Strain along [001] under uniaxial stress needed for a chosen transverse strain in SiGe3O8 (P2/m)

At which strain along [001] under uniaxial stress does the transverse strain of SiGe3O8 (P2/m) reach 0.435 %, within 0.040 %? We answer this with rigid-ion Morse calculations in LAMMPS. The search is limited to -1.6, -0.8, +0.8 and +1.6 %. Runs at other settings are not possible.

The first run, at +0.8 %, gives -0.215 %.

The value so far is too low. Since a crystal that is stretched in one direction usually shrinks across it, the next setting is -0.8 %. It gives 0.212 %.

A linear estimate from the last two runs points to about -1.64 %. We run the nearest setting, -1.6 %, and get 0.436 %.

That is close enough to 0.435 %. The search stops after three runs.